My goal was to find, among 12 crystals that contain gallium, one whose Debye temperature comes to 242.5 K within 20.0 K. I ran PET-OMat-S+D3(BJ) calculations in UPET for one candidate at a time.

The table below gives the mean atomic mass of each candidate, known before the search.

| candidate | mean atomic mass (u) |
|---|---|
| GaCuW2O8 (P2) | 52.41 |
| Ga4In3P7 (R3m) | 60.01 |
| AlGaInN3 (C2/m) | 42.26 |
| AlGaInSb2As (Pm) | 88.33 |
| Al2GaAs3 (Cc) | 58.08 |
| Ga2InN3 (P3m1) | 49.38 |
| TaGaC2 (P6_3mc) | 68.67 |
| ZnGa4CdSe8 (C2) | 77.75 |
| Ga5Sb3AsP (P1) | 81.98 |
| AlGa2In3As6 (P3m1) | 80.03 |
| Sc2Ga3InN6 (P3m1) | 41.50 |
| AlGa2In2P5 (C2) | 55.09 |

From what we already know about crystals that contain gallium, a lower Debye temperature usually comes with a higher mean atomic mass. That guided the next pick.

First up was GaCuW2O8, at 445.5 K.

That was too high. I tried AlGa2In3As6 next, with a mean atomic mass of 80.03 u, which is higher, and found 267.4 K.

A linear estimate from the two latest results gives a mean atomic mass near 83.89 u. I picked Ga5Sb3AsP, whose mean atomic mass of 81.98 u is closest, and found 286.8 K.

The result for Ga5Sb3AsP moved away from the target, against the rule of thumb, so the mean atomic mass clearly isn't all that counts. I carried on with the search. Since the value exceeded the target, AlGaInSb2As was chosen for its higher mean atomic mass of 88.33 u. Its result was 245.5 K.

The calculation for AlGaInSb2As gives 245.5 K, which meets the target. That was after four runs.